Which of these 12 point defects in crystals that contain indium has a maximum gap near the Fermi level of 1.54 eV, within 0.02 eV? We calculate the maximum gap near the Fermi level one candidate at a time, using PBE in the unnamed code.

From earlier calculations, the distance to the site's neighbours of every candidate is known. It is listed below.

| candidate | crystal structure | defect | mean distance to neighbours (Å) |
|---|---|---|---|
| GaInCdSe4 | I-4 | Zn-doped, cell of 35 atoms | 2.4830 |
| In8TeSeS6 | Cm | 6.25% Sn | 2.8276 |
| Sc4AlInN6 | C2/m | 8.33% O | 2.2950 |
| ScAlIn2N4 | P-42m | 6.25% Cd | 2.2466 |
| GaIn2P3 | Imm2 | Mg-doped, cell of 30 atoms | 2.5313 |
| Sc3InN4 | C2/m | Sn-doped, cell of 48 atoms | 2.2559 |
| CuInS2 | P6_3/mmc | Cd-doped, cell of 32 atoms | 2.3317 |
| GaInAsP | I2_12_12_1 | 25% Cd | 2.6098 |
| Sc2InN3 | Immm | 25% Zr | 2.2690 |
| GaIn3O6 | R3 | N-doped, cell of 40 atoms | 2.1936 |
| YSc2In2N5 | R3m | Ti-doped, cell of 40 atoms | 2.2368 |
| Al2Ga3InN6 | Cm | 11.1% Ge | 1.9266 |

Earlier results for point defects in crystals that contain indium show that a larger distance to the site's neighbours mostly goes with a smaller maximum gap near the Fermi level. This guides the choice. First candidate: Zn-doped GaInCdSe4. Its maximum gap near the Fermi level is 1.10 eV. Too low. We choose N-doped GaIn3O6, with a smaller distance to the site's neighbours of 2.1936 Å. It gives 0.59 eV. For N-doped GaIn3O6 the result moved away from the target. The distance to the site's neighbours is a rough guide only. We continue. Since the value is too low, we choose Al2Ga3InN6 with 11.1% Ge, whose distance to the site's neighbours is smaller, at 1.9266 Å. Its result is 1.55 eV. The target was 1.54 eV. This crystal meets it, so the search stops.